Which of the crystals that contain sulfur reaches a wanted mean nearest-neighbour distance

The question is which of 10 crystals that contain sulfur reaches a mean nearest-neighbour distance of 2.54 Å, within 0.02 Å. I compute the candidates one by one with PET-MAD-S 1.6 in UPET 0.3.1. Below, the candidates are listed with their known mean atomic mass.

| candidate | structure | mean atomic mass (u) |
|---|---|---|
| HfSnTe2S2 | Imma | 103 |
| ZnCd2SeS2 | P3m1 | 72 |
| CdHgS2 | R3m | 94 |
| FeAsS | P2_1/c | 54 |
| MgCu5Se3S3 | P3m1 | 56 |
| InAgTeS | I2_12_12_1 | 96 |
| MgCu2SnS4 | I-42m | 50 |
| Pb4Te2SeS | P2/m | 149 |
| Zn2SeS | Pmc2_1 | 60 |
| Zn3Cd3Te4SeS | P1 | 96 |

My choice was guided by earlier results for crystals that contain sulfur. In these, a higher mean atomic mass mostly comes with a larger mean nearest-neighbour distance.

Starting with MgCu2SnS4, I obtain a mean nearest-neighbour distance of 2.34 Å.

To bring the value up, I pick ZnCd2SeS2, with a higher mean atomic mass (72 u), and get 2.48 Å.

The last result falls short, so I turn to InAgTeS, whose mean atomic mass of 96 u is higher. This gives 2.60 Å.

A linear estimate gives a mean atomic mass of about 84 u. The nearest remaining candidate is CdHgS2 with 94 u, and its result is 2.55 Å.

So this crystal is the one I was looking for, found after four runs.